Target for this search: a lattice parameter a of 3.8172 Å for Nb2Ge2BiSb (P4mm), within 0.0007 Å, set by choosing the share of Nb replaced by Ta. The runs are done with PBE in CP2K. The available settings are 0, 25, 50, 75 and 100 %, and runs at settings in between are not possible.

At 75 %, the first result is 3.8232 Å.

That is too high, and one run does not show which way to go, so a second run follows at 100 %. It gives 3.8286 Å.

The linear estimate through the last two points is about 47 %. At 50 %, the nearest setting available, the result is 3.8206 Å.

A straight line through the last two runs reaches the target at about 29 %. The nearest available setting is 25 %, which gives 3.8169 Å.

This lies within the tolerance, so the search ends here.